For InN (rock salt), the share of N replaced by As is to be found at which the mean nearest-neighbour distance comes to 2.72 Å, with a tolerance of 0.03 Å. The runs are done with PBEsol in GPAW 26.7.0. Runs may be carried out at 0, 25, 50, 75 and 100 %, and at no other settings.

First, 25 % is tried. This gives 2.48 Å. This is too low, and with one run it is not yet known which way to go. A second run is made at 50 %, giving 2.61 Å. Linear estimation from the last two runs points to about 71 %, so 75 % is used as the nearest setting. This yields 2.73 Å. Since the tolerance is satisfied, the search stops at this point, after three runs.